Among 13 crystals of three elements we look for a crystal whose longitudinal speed of sound is 5.02 km/s to within 0.10 km/s. Each candidate is calculated separately with PBEsol, using Quantum ESPRESSO 7.5.

Earlier calculations give the following values of volume per atom for the candidates.

| candidate | volume per atom (Å³) |
|---|---|
| YGaO3 (R3c) | 11.23 |
| FeSeS (P2/m) | 14.51 |
| K3AuO (Pm-3m) | 27.77 |
| LiTaO3 (P6_322) | 9.76 |
| La3TlC (Pm-3m) | 27.60 |
| TaRuBi (half-Heusler) | 20.23 |
| CaCN2 (R-3m) | 14.25 |
| KNa3O2 (Pn-3m) | 16.21 |
| ZnNiAu2 (P4/mmm) | 14.34 |
| Al2Se2S (Cm) | 23.39 |
| Sr3PCl3 (Pm-3m) | 30.11 |
| Ti2AlB6 (R-3m) | 8.37 |
| AgBO2 (I-42d) | 9.11 |

For crystals of three elements, earlier results suggest that a larger volume per atom usually comes with a lower longitudinal speed of sound, so the choice follows that trend. The search begins with Al2Se2S, and the result is 4.12 km/s. The result is below the target. The next candidate should have a smaller volume per atom, and TaRuBi (volume per atom 20.23 Å³) gives 4.32 km/s. The last two points, taken on a straight line, give about 9.17 Å³ as the volume per atom for the target. The nearest remaining crystal is AgBO2, at 9.11 Å³, and it yields 6.85 km/s. From a linear estimate, the target corresponds to a volume per atom of roughly 17.15 Å³. We therefore calculate KNa3O2, whose volume per atom of 16.21 Å³ is nearest to this, and obtain 5.06 km/s. Its result lies within the tolerance, so this is the crystal that was looked for.